At which biaxial strain in the (10-10) plane does the band gap of ZnCd3SeS3 (R3m) come to 2.18 eV, within a tolerance of 0.01 eV? Calculations with HSE06, carried out in the unnamed code, are used to answer this. Prior to these calculations, the crystal structures were relaxed with PBEsol. Runs were possible at 0, +0.8, +1.6 and +2.4 % only, and the discussion below is confined to these settings.

The first calculation, at +1.6 %, gives 2.04 eV.

The value lies below the target. To establish the direction of the dependence, the calculation is repeated at +0.8 %, where the result is 2.10 eV.

The straight line defined by the last two results crosses the target at roughly −0.27 %. The run at 0 %, the nearest setting, gives 2.17 eV.

With this result, the target of 2.18 eV is met within the tolerance, and the search concludes after three runs.